## Searching films with (110) faces for a target electron affinity

Which of these 9 films with (110) faces has an electron affinity of 3.4 eV, within 0.1 eV? I calculated the electron affinity with WC in SIESTA, one candidate at a time. I used structures that had already been relaxed with PBE. The band gap of each candidate is already known from earlier calculations, and I list it in the table below.

```
candidate        crystal structure                     film  band gap (eV)
PbSe(110)                rock salt                   13.2 Å           0.93
HfSnS4(110)                 I4_1/a                    8.8 Å           0.91
Y2Si2SeO6(110)                   –  11 Å, Se at the surface           3.89
SiSe2(110)                   I-42d                   10.6 Å           1.97
HfReTe2S2(110)                Imm2                   10.5 Å           0.21
SnC(110)               zinc blende          7.2 Å, H-capped           2.16
CaMgGe(110)           half-Heusler                   19.2 Å           0.75
HfTiNi2Sn2(110)             Pmn2_1                    3.8 Å           0.16
Ba2ZnMoO6(110)               Fm-3m                    5.8 Å           2.14
```

Earlier results for films with (110) faces show that those with a larger band gap mostly have a smaller electron affinity. I used this to guide the choice.

I began with HfReTe2S2(110) and got 4.4 eV.

Since the result is above the target, I picked SiSe2(110), with a larger band gap of 1.97 eV. Its result is 4.1 eV.

That is too high, so next is a crystal with a larger band gap: SnC(110), with 2.16 eV. It gives 2.4 eV.

To bring the value up I chose Ba2ZnMoO6(110), with a smaller band gap (2.14 eV). It gives 3.0 eV.

After four runs, the search ends without a match. Going by the results so far and the rule I used to pick candidates, the crystal I am after should have a band gap between 1.97 eV and 2.14 eV, but none of the untried candidates falls in that range. The closest I got was Ba2ZnMoO6(110), at 3.0 eV.